Out of 9 films with (100) faces, we want the one with an ionisation energy of 4.898 eV, within 0.070 eV. Candidates are calculated in turn with LDA, using GPAW. We used structures already relaxed with PBEsol and did not relax them again.

For each candidate, the band gap is already known from earlier calculations, as listed here.

| candidate | crystal structure | film | band gap (eV) |
|---|---|---|---|
| Ga5Sb3As2(100) | – | 8 Å, As at the surface | 0.695 |
| HfTiO4(100) | C2/m | 15.1 Å | 2.030 |
| ZrO2(100) | P4_2/nmc | 3.6 Å | 3.486 |
| Al5As2P3(100) | Imm2 | 7.9 Å | 1.268 |
| Mg3H2Cl4(100) | I4/mmm | 14.6 Å | 3.673 |
| In3Sb2As(100) | I-4m2 | 9.1 Å | 0.542 |
| ZnSiO3(100) | C2/m | 11.8 Å | 1.400 |
| Al2InAs2P(100) | I-4m2 | 8.1 Å | 0.925 |
| Ga2AsP(100) | P-4m2 | 17.7 Å | 0.796 |

In earlier results for films with (100) faces, the ionisation energy was mostly higher where the band gap was larger. This tells us which candidate to try next.

1. Starting with HfTiO4(100), we get 6.317 eV.
2. Since that is too high, we choose In3Sb2As(100), with a smaller band gap of 0.542 eV, and obtain 4.793 eV.
3. A straight line through the last two results puts the target at a band gap of about 0.645 eV. The nearest remaining candidate is Ga5Sb3As2(100), at 0.695 eV, and it gives 4.893 eV.

So this crystal is the one we were looking for.